This brief looks for the biaxial strain in the (001) plane at which WO3 (ReO3 type) has a density of 6.862 g/cm³, to within 0.010 g/cm³. The calculations use rSCAN and are run with VASP 6.6.1. For reference, the available settings are -1, -0.5, 0, +0.5 and +1 %, and no others.

Starting at 0 %, the calculation gives 6.995 g/cm³.
So far the result is too high, and stretching a crystal usually lowers its density. The search therefore continues with +1 %, and the value becomes 6.868 g/cm³.
That is close enough to the target of 6.862 g/cm³, and the search stops here.